**Screening crystals of space group Pmn2_1 that contain nitrogen for a target band gap**

We screen 8 crystals of space group Pmn2_1 that contain nitrogen for a band gap of 3.204 eV, within 0.100 eV, calculating one candidate after another with HSE06@PBE in GPAW 26.7.0. Before the calculations, each structure was relaxed with PBEsol. The mean atomic mass of each candidate is already known:

| candidate | mean atomic mass (u) |
|---|---|
| GaInN2 | 53 |
| Al3InN4 | 31 |
| AlBN2 | 16 |
| Zn3WN4 | 55 |
| GaAlN2 | 31 |
| InAlN2 | 42 |
| Zn3TeN4 | 47 |
| Ga3InN4 | 48 |

Among crystals of space group Pmn2_1 that contain nitrogen, a higher mean atomic mass has mostly gone with a smaller band gap in earlier results. The search uses this as a guide. The first candidate is Ga3InN4, with a band gap of 2.183 eV. Since the value falls short of the target, InAlN2 follows, with a lower mean atomic mass (42 u) and a result of 2.171 eV. With InAlN2, the result moved away from the target despite its mean atomic mass. The mean atomic mass is thus only a partial guide, and the search proceeds. To raise the result, Al3InN4 is chosen for its lower mean atomic mass of 31 u. It gives 3.231 eV. This lies within tolerance, so this crystal is the one sought.